We determine the share of Mg replaced by Al at which the lattice parameter c of Mg (hcp) reaches 4.9965 Å to within 0.0100 Å, using MEAM calculations performed with LAMMPS 22 Jul 2025. In the present work, only the settings 0, 37.5, 50, 87.5 and 100 % were accessible to calculation.

The search starts at 0 % and returns 5.1970 Å.

A result that is too high at the outermost setting leaves only one direction open. The subsequent run therefore used 37.5 %, for which the value was 5.0222 Å.

Moving further in the same direction, a run at 87.5 % is performed, giving 4.8336 Å.

A linear estimate based on the last two runs places the target near 44 %. The closest available setting is 50 %, which yields 4.9589 Å.

The search concludes without a suitable setting. Between the neighbouring settings 37.5 % and 50 % the result passes through the target of 4.9965 Å, yet neither value is within the tolerance. Of the two, 37.5 % comes closest, with 5.0222 Å, and a linear estimate places the target at roughly 43 %.